This section describes a search among 15 crystals of space group P3m1 that contain tin for a density of states near the Fermi level of 0.43 states/eV per atom (tolerance 0.03 states/eV per atom). Candidates were calculated sequentially with PBEsol in GPAW. Each candidate's volume per atom is already known from earlier calculations, and the values are tabulated as follows.

```
candidate  volume per atom (Å³)
Si3Sn2Pb3                  30.6
NiAuSnSb                   19.5
CoNiSn                     13.3
Si2Ge2SnC                  19.5
ZrSi3SnC3                  14.4
K2Sn2TeC                   27.4
CuAuPdSn                   18.3
CdSnTeSe                   32.5
Ge2Sn                      26.7
GeSn5                      32.6
ZrSi2SnC2                  15.5
InNiAuSn                   19.2
InCuAgSn                   20.7
ZrHfSnSe6                  24.3
Ge5Sn3                     27.1
```

Among crystals of space group P3m1 that contain tin, a larger volume per atom has in earlier results mostly gone with a lower density of states near the Fermi level. The selection of candidates was guided accordingly. For ZrHfSnSe6, taken first, the result is 0.39 states/eV per atom. As the result falls short of the target, we turned to InCuAgSn, whose volume per atom is smaller (20.7 Å³). The calculated value is 0.38 states/eV per atom. Contrary to the expected trend, InCuAgSn moves the result away from the target, so the volume per atom cannot be the sole guide. Since the result is too low, a candidate with a smaller volume per atom was selected, namely Si2Ge2SnC (19.5 Å³), which gives 0.28 states/eV per atom. For Si2Ge2SnC, the value departs from the target instead of approaching it. The volume per atom alone therefore does not account for the trend. Being below the target, this result points to a smaller volume per atom. ZrSi2SnC2, with 15.5 Å³, was therefore calculated next and gives 0.56 states/eV per atom. The last two results, connected by a straight line, point to a volume per atom of around 17.4 Å³. Of those remaining, CuAuPdSn lies nearest at 18.3 Å³ and yields 0.44 states/eV per atom. This crystal meets the requirement, and no further candidates were examined.